Determination of the biaxial strain in the (001) plane at which ScAlInN3 (I4mm) attains a target mean nearest-neighbour distance

Calculations with PBEsol in Quantum ESPRESSO 7.5 were used to find the biaxial strain in the (001) plane that brings the mean nearest-neighbour distance of ScAlInN3 (I4mm) to 2.0578 Å within 0.0010 Å. Within this data set, the setting takes the values 0, +0.5, +1 and +1.5 % only.

At 0 %, the first calculation yields 2.0779 Å. A value that is too high at the very end of the range leaves only the settings on one side to be tried, and the search accordingly moved to +1 %, where the result was 2.0641 Å. Drawing a straight line through the last two points places the target at about +1.46 %. The run at +1.5 %, the nearest available setting, gives 2.0575 Å. This meets the target: +1.5 %, with 2.0575 Å, after three runs.